### Selection among crystals of space group R3m by mean nearest-neighbour distance

The task is to find which of 12 crystals of space group R3m has a mean nearest-neighbour distance of 2.549 Å, within 0.030 Å. The mean nearest-neighbour distance is calculated for one candidate at a time with PBE+D3(BJ) in VASP 6.6.1.

The following table lists the mean atomic mass, already known, for each candidate.

```
candidate,mean atomic mass (u)
WO2,71.95
Al2PN,24.74
B2SbAs,54.58
In4SeS3,79.30
ZnSnSe2,85.51
HfWS4,81.76
GaBiTe2Se,122.57
ScSb3Te2Se4,98.13
InGeSbSe4,89.30
AsPTe2Se,88.01
ZnSnN2,53.03
Ga2B3SbN4,34.97
```

Earlier results for crystals of space group R3m show that those with a higher mean atomic mass mostly have a larger mean nearest-neighbour distance. This guides the choice of candidates.

Al2PN is calculated first. Its mean nearest-neighbour distance is 2.024 Å. As the result lies below the target, B2SbAs is chosen next for its higher mean atomic mass of 54.58 u. It yields 2.114 Å. This is below the target, so a crystal with a higher mean atomic mass is taken next: ZnSnSe2, with a mean atomic mass of 85.51 u. It gives 2.564 Å. This lies within the tolerance, which identifies this crystal as the one sought.